The question here is at which strain along [010] under uniaxial stress the mean nearest-neighbour distance of Ti3MoCN (Imm2) reaches 2.045 Å, within 0.001 Å. I answered it with r2SCAN calculations in VASP 6.6.1. I should say that runs are possible at -3, -1.5, 0, +1.5 and +3 % and at nothing in between.

At 0 %, the first calculation gave 2.041 Å. This is below the target, but a single run doesn't show which way to move. A second run at -1.5 % gave 2.045 Å. This result is close enough to 2.045 Å, so no further runs are needed. The search took two runs in total.